The aim is to locate the biaxial strain in the (10-10) plane for which the mean nearest-neighbour distance of Be (hcp) comes to 2.181 Å within 0.002 Å, using MACE-MPA-0 in MACE. Only -1.5, -0.75, 0, +0.75 and +1.5 % are available as settings for the runs.

The search begins at 0 %, which gives 2.195 Å. At this point the result is too high. We know that stretching a crystal usually moves its atoms apart, so the search moves to -0.75 %, and that run gives 2.182 Å. This is close enough to the target of 2.181 Å, and the search ends after two runs.